Which of 9 crystals that contain tellurium has a mean nearest-neighbour distance of 2.67 Å, within 0.02 Å? The mean nearest-neighbour distance is calculated for one candidate at a time, with PET-OMAD-S in UPET. For all candidates, the mean atomic mass is known beforehand. The values are listed below.

```
candidate    structure  mean atomic mass (u)
HgPtTeSe        P4/mmm                150.56
MgZnTe2           P3m1                 86.22
ZnCdHg2Te4          Cm                136.17
ZnCd3Te4            Cm                114.13
Li2Al2Te3Se         C2                 66.20
KLiHgTe2         I-4m2                100.37
GeBiTe2           R-3m                134.20
Hg2PbTe2Se        Imm2                157.09
K2TeOF4           Cmcm                 37.22
```

Earlier results for crystals that contain tellurium show that those with a higher mean atomic mass mostly have a larger mean nearest-neighbour distance. This was used to guide the choice of candidates.

First, ZnCdHg2Te4 is calculated, giving a mean nearest-neighbour distance of 2.74 Å. A crystal with a lower mean atomic mass is required, as the last value is too high. GeBiTe2, whose mean atomic mass is 134.20 u, yields 3.01 Å. Against expectation, GeBiTe2 gives a value further from the target. The mean atomic mass thus does not account for everything, and further candidates are calculated. With the result too high, MgZnTe2 is taken next, as its mean atomic mass of 86.22 u is lower. It gives 2.67 Å. The target 2.67 Å is thereby met, so this crystal was taken as the one looked for.